Here the question is which of 12 crystals that contain indium gives a volume per atom of 19.64 Å³. A deviation of 0.70 Å³ is allowed. The volume per atom is calculated candidate by candidate, using SCAN in VASP 6.6.1. No calculation is needed for the mean atomic mass. It is known for every candidate, as listed.

| candidate | mean atomic mass (u) |
|---|---|
| In2SbN (P-4m2) | 91.35 |
| Ga3InAs4 (P-4m2) | 77.96 |
| Ga2In2As3P (P3m1) | 78.10 |
| Li2GdIn (Heusler) | 71.49 |
| Ga2In2AsN3 (Pm) | 60.75 |
| Al2GaInP4 (Pm) | 45.30 |
| InBiS2 (P-6m2) | 96.98 |
| GaInO3 (R3m) | 46.51 |
| InAlN2 (P-4m2) | 42.45 |
| InPt3 (Cu3Au type) | 175.01 |
| InTe (rock salt) | 121.21 |
| In2O3 (Pbcn) | 55.53 |

The choice is guided by earlier results. In crystals that contain indium, the mean atomic mass and the volume per atom mostly rise together. A higher mean atomic mass points to a larger volume per atom. First comes GaInO3. Its result is 12.08 Å³. That is too low. So the next crystal should have a higher mean atomic mass. The choice is In2SbN, with a mean atomic mass of 91.35 u. It gives 23.74 Å³. Draw a straight line through the last two results. It reaches the target near a mean atomic mass of 75.58 u. The closest remaining candidate is Ga3InAs4, with 77.96 u. Its result is 24.03 Å³. Ga3InAs4 shows the limits of the guide. Its result is further from the target. The mean atomic mass does not explain everything. The search goes on. With the value too high, In2O3 follows, with a lower mean atomic mass of 55.53 u. It yields 12.33 Å³. A straight line through the last two results puts the target at a mean atomic mass of about 69.54 u. Among the crystals left, Li2GdIn comes nearest, at 71.49 u. It gives 20.04 Å³. This is the crystal we were looking for.